Task: find the biaxial strain in the (0001) plane at which Si4SnC5 (P3m1) has a minimum direct gap of 2.941 eV, give or take 0.009 eV. Each run uses GLLB-SC in GPAW 26.7.0. The calculations used structures already relaxed with a different method, PBEsol. The available settings are -0.8, 0, +0.8 and +1.6 %. No others can be run.

A first calculation at 0 % gives 3.015 eV. The result lies above the target, and one run gives no direction. So we also run at +0.8 %, which gives 3.076 eV. A linear estimate from the last two points puts the target near −0.97 %. We run at −0.8 %, the closest setting on offer, and get 2.938 eV. That lies within the tolerance. The search is complete after three runs.